### Locating a prescribed minimum direct gap within crystals of four elements

This search runs through 11 crystals of four elements one at a time, calculating the minimum direct gap with PBE+D3(BJ) in Quantum ESPRESSO, until one gives 1.8 eV within 0.1 eV.

The table lists the mean nearest-neighbour distance of every candidate, taken from earlier calculations.

```
candidate            mean nearest-neighbour distance (Å)
SrBiS2F (P4/nmm)                                   2.564
MgHgTeSe (R3m)                                     2.681
GaB3P2N2 (Imm2)                                    1.704
LiSe2ClO2 (Imm2)                                   1.837
CaMgH4O4 (C2/m)                                    1.228
Rb4SrSe2F2 (P4/mmm)                                2.886
RbMg2AsSe (I-4m2)                                  2.668
Al2BAsN4 (Cm)                                      1.764
SrPbAsBr (Pmm2)                                    2.873
AlGaSbAs (P3m1)                                    2.514
Zn4SiSnO8 (F-43m)                                  1.890
```

For crystals of four elements, earlier results link a larger mean nearest-neighbour distance to a smaller minimum direct gap in most cases. Candidates are chosen with this in mind.

The first candidate is CaMgH4O4. Its minimum direct gap comes out as 4.1 eV. This is too high, so the next candidate has a larger mean nearest-neighbour distance: AlGaSbAs, with 2.514 Å. It gives 0.3 eV. A straight line through the two latest results gives a mean nearest-neighbour distance of about 2.006 Å. Zn4SiSnO8 comes nearest with 1.890 Å, and its result is 1.4 eV. A straight line through the last two results puts the target at a mean nearest-neighbour distance of about 1.663 Å. Of the remaining candidates, GaB3P2N2 comes nearest (1.704 Å) and gives 1.7 eV. This matches 1.8 eV within the tolerance. The search ends here.